### The pressure needed for a target minimum direct gap in Ta2Mo2O11 (R-3m)

For Ta2Mo2O11 (R-3m) we search for the pressure that gives a minimum direct gap of 3.88 eV within 0.01 eV. Each run is an HSE03 calculation in the unnamed code. Keep in mind that the geometries were taken from a PBE+D3(BJ) relaxation done beforehand. Only 0, 2, 4 and 8 GPa are available as settings for a run.

A first calculation at 8 GPa yields 3.99 eV. Because the first run already used an extreme setting and its value was too high, the search can only move in one direction. We tried 2 GPa next, which gives 3.80 eV. The linear estimate from the two latest results is about 4.5 GPa. At 4 GPa, the nearest available setting, the result is 3.88 eV. This is within the tolerance, and the search is complete after three runs.